## Setting the volume per atom of Co2CuRu (Cm) by variation of biaxial strain in the (100) plane

The question addressed was at what biaxial strain in the (100) plane the volume per atom of Co2CuRu (Cm) would be 11.6 Å³, with a tolerance of 0.1 Å³. It was answered by a series of SevenNet-0 calculations in SevenNet 0.13.0. Only the settings -3, -1.5, 0, +1.5 and +3 % were accessible to the calculations.

The initial setting was 0 %, for which 11.9 Å³ was obtained. The current value was too high, and because stretching a crystal usually gives it more volume, the search turned to the side this implied. At −3 % the result was 11.6 Å³. The value was within the tolerance, so the search concluded after two runs.